Minimum direct gap of AlGaAsP (Pm) versus strain along [010] under uniaxial stress: search for a target value

The minimum direct gap of AlGaAsP (Pm) should reach 2.029 eV, within 0.030 eV. The strain along [010] under uniaxial stress needed for this is found by GLLB-SC calculations in GPAW 26.7.0. Before the calculations, each structure was relaxed with PBEsol. Results can be obtained for -4.5, -3, -1.5 and 0 %, but not for intermediate or other settings.

The run at 0 % comes first and gives 2.362 eV.

With the value of the first run too high at the extreme setting, the search can proceed in one direction only. It continues with -3 %, giving 2.016 eV.

This is within tolerance of the target, 2.029 eV, and the search ends after two runs.

Between the runs, the interpolated setting for exactly 2.029 eV is about -2.89 %.